Among 12 point defects in crystals that contain silicon, a crystal with a maximum gap near the Fermi level of 4.9 eV ± 0.2 eV is sought. Candidates are calculated one by one with r2SCAN in the unnamed plane-wave code. The candidates and their distance to the site's neighbours, taken from earlier calculations:

| candidate | crystal structure | defect | mean distance to neighbours (Å) |
|---|---|---|---|
| SiGe6 | R-3m | Bi-doped, cell of 42 atoms | 2.6952 |
| Li2SiO3 | Cmc2_1 | Cd-doped, cell of 36 atoms | 2.3551 |
| Y2Si2O7 | P2_1/m | B-doped, cell of 44 atoms | 1.4749 |
| CdAg2SiS4 | Pmn2_1 | As-doped, cell of 32 atoms | 2.3135 |
| SnSiO4 | Cmmm | Ga-doped, cell of 24 atoms | 1.9740 |
| CdSiP2 | I-42d | Mn-doped, cell of 40 atoms | 2.4717 |
| MgZnSi2O6 | R3 | In-doped, cell of 40 atoms | 2.0867 |
| SiB3 | Imma | Se-doped, cell of 64 atoms | 2.0719 |
| Si13Sn | R3 | B-doped, cell of 28 atoms | 2.1218 |
| SiGe9 | I-4m2 | In-doped, cell of 50 atoms | 2.5795 |
| Cu2SiS3 | Cmc2_1 | Ag-doped, cell of 36 atoms | 2.4897 |
| Si9Ge | Cm | P-doped, cell of 30 atoms | 2.3414 |

The selection uses a trend seen in earlier results for point defects in crystals that contain silicon: a larger distance to the site's neighbours mostly comes with a smaller maximum gap near the Fermi level.

The search begins with Ga-doped SnSiO4, for which the calculated maximum gap near the Fermi level is 3.4 eV.

This is too low, so a crystal with a smaller distance to the site's neighbours is next: B-doped Y2Si2O7, with a distance to the site's neighbours of 1.4749 Å. It gives 4.9 eV.

This crystal satisfies the tolerance for the target value 4.9 eV, which ends the search after two runs.